Question: for which biaxial strain in the (001) plane is the volume per atom of Fe2Co2N (P4/mmm) equal to 10.041 Å³, within 0.030 Å³? I settle it with calculations at the PBE level in VASP. The settings available to me are -3.6, -2.4, -1.2 and 0 %, and nothing in between.

Starting at 0 %, I get 10.547 Å³. −1.2 % is the next setting I try, because the value is too high and stretching a crystal usually gives it more volume. It yields 10.376 Å³. A straight line through the last two runs reaches the target at about −3.6 %. The nearest available setting is −3.6 %, which gives 10.043 Å³. This satisfies the tolerance, so no further run is needed.